# Strain along [11-20] under uniaxial stress that gives LaPt2Si (R-3m) the wanted Fermi velocity

The goal is a Fermi velocity of 6.27 ×10⁵ m/s for LaPt2Si (R-3m), within 0.01 ×10⁵ m/s. The setting varied is the strain along [11-20] under uniaxial stress. Calculations use PBEsol in VASP 6.6.1. Calculations are restricted to the settings -1, 0, +1 and +2 %.

The search starts at 0 %. The result is 6.21 ×10⁵ m/s.
This value is too low. A single run does not show which direction raises it. A second run is therefore made at +2 %. It gives 6.32 ×10⁵ m/s.
A straight line through the last two runs reaches the target at about +1.1 %. The nearest available setting is +1 %. The run at +1 % gives 6.27 ×10⁵ m/s.
This meets the tolerance. The workflow ends the search.